We seek the biaxial strain in the (100) plane at which GeS2 (I-42d) attains a density of 3.049 g/cm³ to within 0.009 g/cm³, determining it through HSE06 calculations in the unnamed code. In practice this question can only be addressed at -1, 0, +1 and +2 %, since these are the only settings at which runs are possible.

Starting at +1 %, one obtains 3.022 g/cm³.

The result so far was too low, and since stretching a crystal usually lowers its density, the next run used −1 %, which gave 3.115 g/cm³.

A linear estimate based on the two latest runs gives roughly +0.4 %, and the calculation at the closest available setting, 0 %, returns 3.068 g/cm³.

Although the neighbouring settings 0 % and +1 % bracket the target of 3.049 g/cm³, neither result lies within the tolerance, so no setting meets the requirement. Of the two, 0 % comes closest with 3.068 g/cm³, and linear interpolation places the target at about +0.4 %.